## Finding the pressure that gives TaNb2CN2 (C2/m) a chosen lattice parameter a

Using MACE-MPA-0 in MACE 0.3.16, we look for the pressure that brings the lattice parameter a of TaNb2CN2 (C2/m) to 16.52 Å, within 0.01 Å. Calculations are available at 0, 4, 8 and 12 GPa and at no other settings.

As a starting point, we take 0 GPa. The result is 16.63 Å.
At this point the value is too high. It is known that pressure usually shortens the lattice parameters, so the search moves to 8 GPa. The result there is 16.43 Å.
The last two runs define a straight line, which crosses the target at about 4.4 GPa. At 4 GPa, the nearest available setting, the result is 16.53 Å.
That is close enough to 16.52 Å, and no further runs are needed.

Here is an overview of all the runs, given in the same order as they were made.

| pressure (GPa) | a (Å) |
|---|---|
| 0 | 16.63 |
| 8 | 16.43 |
| 4 | 16.53 |